Which of 13 crystals that contain oxygen has a density of 5.593 g/cm³, within 0.200 g/cm³? The density is calculated for one candidate at a time with PET-MAD-S 1.6+D3(BJ) in UPET.

The mean atomic mass of each candidate is already known:

```
candidate  structure  mean atomic mass (u)
LiWBiO6         Imma                    55
TaNbO5            Pm                    51
BiVO4         I4_1/a                    54
BaSrTi2O6     P4/mmm                    42
MgZnO2         P-4m2                    30
CaNb2O6         C2/m                    36
TiSi2O6         C222                    22
BaO           P4/nmm                    77
ZrSi3O8         Fmm2                    25
Ca4ZnO5       I4/mmm                    31
In2O3           C2/m                    56
LaIO          P4/nmm                    94
ScInO3           R32                    42
```

The choice is guided by earlier results for crystals that contain oxygen, in which the density is mostly higher where the mean atomic mass is higher. Starting with Ca4ZnO5, the result is 3.950 g/cm³. Since the value is too low, TaNbO5 follows, with its higher mean atomic mass of 51 u. The result is 6.114 g/cm³. Too high, so the search turns to a lower mean atomic mass, choosing BaSrTi2O6 (42 u), which gives 5.665 g/cm³. This crystal meets the criterion, and the search concludes after three runs.